Calculations with the unnamed plane-wave code at the PBEsol level are used to find the strain along [1-100] under uniaxial stress at which GeTe (R3m) has a transverse strain of 0.320 % ± 0.030 %. The permitted settings are -1, -0.5, +0.5 and +1 %. No other values can be requested.

Run 1: -0.5 %, result 0.151 %. Value so far: too low. Physically, a crystal that is stretched in one direction usually shrinks across it. The search therefore moves to -1 %, with the result 0.304 %. The result matches 0.320 % within the tolerance. The search ends after two runs.